Calculations with VASP at the SCAN level are applied to 8 crystals that contain tin, one at a time, to find a crystal whose band gap is 2.65 eV within 0.10 eV. Structural relaxation preceded the calculations and was performed with LDA. Each candidate's mean atomic mass, known from the outset, is collected in the table that follows.

```
candidate               mean atomic mass (u)
Ba6GeSnO2 (P4/mmm)                       105
Hf2GeSnC2 (P3m1)                          95
Zr2GeSnO8 (Immm)                          42
Ba2SrCaSn4O12 (I4/mmm)                    53
Mg2TiSn3O10 (Cm)                          38
Ru2SnPbO6 (P4/mmm)                        62
ZrSnO4 (Cmmm)                             46
ZnSnSb2 (I-42d)                          107
```

For crystals that contain tin, earlier results show that the mean atomic mass and the band gap mostly move in opposite directions, with a higher mean atomic mass usually coinciding with a smaller band gap, and the search made use of this.

Calculated first, Mg2TiSn3O10 has a band gap of 3.34 eV. Because the last value is too high, Ba2SrCaSn4O12 is chosen next for its higher mean atomic mass of 53 u, yielding 2.21 eV. On a linear estimate from the two latest results, the target corresponds to a mean atomic mass of roughly 47 u, so ZrSnO4 (46 u), the closest of those left, is calculated next and yields 2.91 eV. Taken together, the results obtained so far and the rule that guided the search place the desired crystal at a mean atomic mass between 46 u and 53 u, yet none of the untried candidates falls within that window. The closest value came from ZrSnO4, at 2.91 eV.